We seek, among 8 crystals that contain ruthenium, one whose Fermi velocity is 6.6 ×10⁵ m/s within 0.2 ×10⁵ m/s, calculating the Fermi velocity of one candidate at a time with optB88-vdW in VASP 6.6.1. Before these calculations, the structures had been relaxed with PBE. Each candidate, with its mean atomic mass, which is already known:

```
candidate  structure  mean atomic mass (u)
IrRu          P4/mmm                 146.6
CoIrRu          Imm2                 117.4
IrRu            R-3m                 146.6
MnCoRu2         Imm2                  79.0
IrRu         WC type                 146.6
CoNi2Ru        F-43m                  69.3
TiTaCuRu       F-43m                  98.4
IrRu       CsCl type                 146.6
```

Trend for crystals that contain ruthenium from earlier results: higher mean atomic mass, mostly higher Fermi velocity. The candidates are chosen accordingly. First, CoIrRu. Result: 3.7 ×10⁵ m/s. Below the target, so the choice moves to a higher mean atomic mass. IrRu (P4/mmm) (146.6 u) gives 6.7 ×10⁵ m/s. This meets the target of 6.6 ×10⁵ m/s, so the search ends with this crystal.